# How I picked one of the films with (0001) faces for its work function

I searched 13 films with (0001) faces for a work function of 5.0 eV, with a tolerance of 0.1 eV, calculating one candidate at a time with PBE in GPAW. I collected the mean nearest-neighbour distance of the candidates from earlier calculations in this table:

```
candidate,crystal structure,film,mean nearest-neighbour distance (Å)
Mg3Au(0001),P6_3/mmc,4.3 Å,2.7685
Lu(0001),hcp,10.9 Å,3.3691
Ga3Ni2(0001),P-3m1,9.9 Å,2.4476
Sn3Br(0001),–,"12 Å, H-capped, Br at the surface",2.6902
GePb(0001),–,"12 Å, Ge at the surface",3.1131
NbAlC2(0001),–,"9 Å, Al at the surface",2.1257
InPb(0001),–,"12 Å, In at the surface",3.5096
Ti(0001),hcp,11.5 Å,2.7926
Ag(0001),P6_3/mmc,7.2 Å,2.9167
In3Bi2(0001),–,"14 Å, Bi at the surface",3.3526
Hf3Sb(0001),P6_3/mmc,5.1 Å,3.0028
TaWSi4(0001),–,"9 Å, W at the surface",2.5523
Cd(0001),hcp,10.6 Å,3.0200
```

Earlier results for films with (0001) faces suggest that the work function is mostly smaller when the mean nearest-neighbour distance is larger. That guided my choice.

The first candidate is Hf3Sb(0001), and its work function comes out as 4.0 eV. That is too low. The next candidate has a smaller mean nearest-neighbour distance. It is Ga3Ni2(0001), at 2.4476 Å, and it gives 4.3 eV. The value is too low, so NbAlC2(0001) is tried next for its smaller mean nearest-neighbour distance of 2.1257 Å. It gives 5.0 eV. So this crystal is the answer, after three runs.